Calculations with PBEsol in VASP 6.6.1 are used to determine the biaxial strain in the (001) plane at which PtSn2 (fluorite) has a density of 10.76 g/cm³, to within 0.01 g/cm³. It should be kept in mind that the calculations were restricted to -2.4, -1.6, -0.8 and 0 %.

Starting at 0 %, the result is 10.70 g/cm³. The current value is too low, and the physics offers a clear guide here: stretching a crystal usually lowers its density. Following this, the search turns to −0.8 %, where the value is 10.76 g/cm³. That result is close enough to the target, so no further runs are needed. In total the search took two runs.